We want the share of Sb replaced by As that brings the lattice parameter a of Al3GaSb4 (Pm) to 7.1787 Å, with a tolerance of 0.0300 Å. To find it, we run calculations with r2SCAN in VASP at several settings. For this exercise, a calculation can be done at 0, 25, 50, 75 and 100 %, but not in between or beyond these values.

As a starting point we take 50 %, which gives 6.8780 Å. The result falls short, and we do not yet know which way to move. Trying 0 % gives 7.1709 Å. The result falls within the tolerance, so the search is finished after two runs.